## A target transverse speed of sound among crystals of space group Fd-3m

The task is to pick from 12 crystals of space group Fd-3m the one whose transverse speed of sound is 2.0 km/s, to within 0.1 km/s. Each candidate in turn is calculated with MACE-MPA-0, using MACE. The volume per atom of every candidate is known from earlier calculations. The table lists them.

\begin{tabular}{lr}
\hline
candidate & volume per atom (Å³) \\
\hline
CsAlSe2 & 39.8 \\
KFe2S6 & 20.1 \\
Lu2Si2O7 & 9.9 \\
Nb2Cd2O7 & 13.4 \\
Hg2Ir2O7 & 12.7 \\
KRu2S6 & 22.2 \\
Cd2Bi2O7 & 14.5 \\
Zr3N4 & 13.8 \\
KTe2O6 & 16.1 \\
In3Te4 & 34.8 \\
AuO2 & 16.3 \\
NaTe2O6 & 16.0 \\
\hline
\end{tabular}

Among crystals of space group Fd-3m, those with a larger volume per atom mostly have a lower transverse speed of sound, according to earlier results. The search follows this. Starting with CsAlSe2, we obtain 1.1 km/s. The result falls short of the target, so a smaller volume per atom is needed. In3Te4 has 34.8 Å³ and gives 1.3 km/s. Assuming a straight line through the last two results, the target lies at a volume per atom of about 17.3 Å³. We pick AuO2, whose volume per atom of 16.3 Å³ is closest, and get 2.0 km/s. So this crystal is the one. The search took three runs.